**Finding the pressure at which HfTi2NbO8 (Pmmm) reaches a target volume per atom**

We look for the pressure that brings the volume per atom of HfTi2NbO8 (Pmmm) to 10.64 Å³ (tolerance 0.03 Å³), using r2SCAN in VASP. Runs are possible only at 0, 4, 8 and 16 GPa.

A run at 0 GPa opens the search with 11.29 Å³. The value so far is too high. Since pressure lowers the volume per atom, the next run uses 8 GPa. It gives 10.94 Å³. By a straight line through the two latest runs, the target falls at about 14.9 GPa. The closest setting, 16 GPa, yields 10.64 Å³. That is within the tolerance. The search ends after three runs.

In order of execution, the runs are as follows.

```
pressure (GPa),volume per atom (Å³)
0,11.29
8,10.94
16,10.64
```